The question here is at which biaxial strain in the (0001) plane the band gap of LuYO3 (P3m1) reaches 4.29 eV, within 0.01 eV. Calculations with revTPSS in VASP answer it. Keep in mind that we can only run the calculations at 0, +1.2, +2.4 and +3.6 %, so the answer has to be one of those settings.

I started at 0 %, which gives 4.32 eV.
Starting at an extreme setting has a useful consequence here: the value was too high, so every remaining candidate lies on the same side. The next run used +2.4 % and returned 4.24 eV.
Drawing a straight line through the last two results puts the target at roughly +0.9 %. The closest setting I could use is +1.2 %, and it gives 4.29 eV.
That is within the tolerance, so the search stops here.